Our question: at what pressure does the band gap of TiGeO4 (F-43m) reach 4.34 eV, within 0.02 eV? We answer it with BLYP calculations in SIESTA 5.4.2. Our choice is limited to 0, 1.5, 3, 4.5 and 6 GPa. Any other setting is outside what we can compute.

The first run is at 0 GPa. It gives 3.98 eV. The first run sat at the edge of the available settings. Its result was too low, so every remaining candidate lies on one side. We try 3 GPa and get 4.24 eV. A linear estimate from the last two runs puts the target near 4.2 GPa. We take the closest setting we have, 4.5 GPa. The result is 4.35 eV. That is within the tolerance, so the search ends.